Which of 11 crystals of space group P4/mmm has a mean nearest-neighbour distance of 2.2764 Å, within 0.0300 Å? To find out, the mean nearest-neighbour distance is calculated with r2SCAN in GPAW, one candidate at a time. The table below lists the mean atomic mass of each candidate, which is already known.

```
candidate,mean atomic mass (u)
LiMgH2,8
TiTaC2,63
BaSrTi2O6,42
TiTa2Ru3,119
Ga2Cu,68
NbMo3,95
ZrRuPb2O6,70
Zr2CN,52
MnAl2,36
HfNbC2,74
Pb2TeS,144
```

In earlier calculations on crystals of space group P4/mmm, a higher mean atomic mass has mostly been accompanied by a larger mean nearest-neighbour distance, which gives the search a sensible direction.

The calculation begins with TiTa2Ru3 and returns 2.6988 Å. Being too high, the result points towards a lower mean atomic mass, so ZrRuPb2O6 is tried next. Its mean atomic mass is 70 u, and it yields 2.1643 Å. On a linear estimate from the last two results, the target lies at a mean atomic mass near 80 u. HfNbC2, with 74 u, is the closest of the remaining crystals and gives 2.2733 Å. This is within the tolerance of the target value, so this crystal is the answer.